Goal: find the biaxial strain in the (0001) plane at which SnC (P6_3mc) has a mean nearest-neighbour distance of 2.213 Å (±0.001 Å). All runs used PET-OMat-S in UPET 0.3.1. Runs are only available at 0, +1.2, +2.4 and +3.6 %.

A first run at 0 % gives 2.199 Å.

Stretching a crystal usually moves its atoms apart. With the current value too low, that points to +2.4 %, and the run there gives 2.211 Å.

Correct direction, too small a step. Next run at +3.6 %: 2.213 Å.

That is within the tolerance, so the search stops here.